Using PBE in Quantum ESPRESSO, I searched for the pressure that brings the volume per atom of Na2PtO6 (R-3) to 10.90 Å³, within 0.05 Å³. The settings are limited to 0, 1.5, 3 and 6 GPa, so any run has to use one of them.

My first run was at 1.5 GPa. It gave 11.58 Å³. The value so far is too high. Since pressure lowers the volume per atom, I moved to 3 GPa, which gave 11.34 Å³. A straight line through the last two runs reaches the target at about 5.7 GPa. The nearest setting available is 6 GPa, and it gave 10.93 Å³. Since this lies within the tolerance, no further runs were needed. The search took three runs in total.